This section describes a search for the biaxial strain in the (110) plane that brings the phonon-limited hole mobility at 300 K in the strained plane of SiGe (zinc blende) to 1377.44 cm²/(V s), within 20.00 cm²/(V s). All runs use r2SCAN in VASP. Mobilities combine HSE06 bands (VASP) with GGA electron–phonon couplings (Quantum ESPRESSO). The set of admissible settings is restricted to -1, 0, +1 and +2 %.

An initial calculation at 0 % yields 1425.55 cm²/(V s). The target has been exceeded. A second point is needed to determine the direction, so a run at +2 % follows, giving 1373.06 cm²/(V s). This value agrees with the target of 1377.44 cm²/(V s) within the tolerance, so no further run is required. From the runs on either side, the setting that gives exactly 1377.44 cm²/(V s) is estimated by interpolation to be about +1.83 %.